We want to find the biaxial strain in the (110) plane at which ZrHf3N4 (I4/mmm) has a mean nearest-neighbour distance of 2.2366 Å, within 0.0020 Å. The runs are done with PET-OMat-S, using UPET. We should keep in mind that runs can only be made at the following settings: -1.2, 0, +1.2 and +2.4 %.

The first run, at 0 %, gives 2.2603 Å.
The value so far is too high. Since stretching a crystal usually moves its atoms apart, the next setting should lie on the side this indicates, and so we take -1.2 %, which gives 2.2373 Å.
That meets the tolerance, and we can stop after two runs.